**Setting the mean nearest-neighbour distance of AlInAsP (R3m) by adjustment of biaxial strain in the (11-20) plane**

This memo describes a search for the biaxial strain in the (11-20) plane at which AlInAsP (R3m) has a mean nearest-neighbour distance of 2.4673 Å, with a tolerance of 0.0010 Å. The calculations use PET-OMat-S in UPET. Only the following settings can be evaluated: -0.8, 0, +0.8 and +1.6 %.

The starting point is +0.8 %. The result there is 2.4594 Å.

At this stage the result is too low. It is known that stretching a crystal usually moves its atoms apart. The search therefore moves to +1.6 %, where the value is 2.4680 Å.

This satisfies the tolerance, and the search is concluded.